## Adjusting the strain along a shortest lattice vector under uniaxial stress to obtain a target electron affinity for Sb2S3 (single layer)

Calculations with PBEsol+D3 in GPAW 26.7.0 were used to establish the strain along a shortest lattice vector under uniaxial stress at which Sb2S3 (single layer) attained an electron affinity of 4.19 eV, with a tolerance of 0.01 eV. Prior to these calculations, the structures were relaxed with r2SCAN. The grid of settings comprised -1.6, -0.8, 0, +0.8 and +1.6 % only.

Starting at 0 %, we obtained 4.26 eV. As the first result lay above the target and its dependence on the setting was not yet known, the next run was made at -0.8 %. This gave 4.19 eV. This was within the tolerance, and the search ended.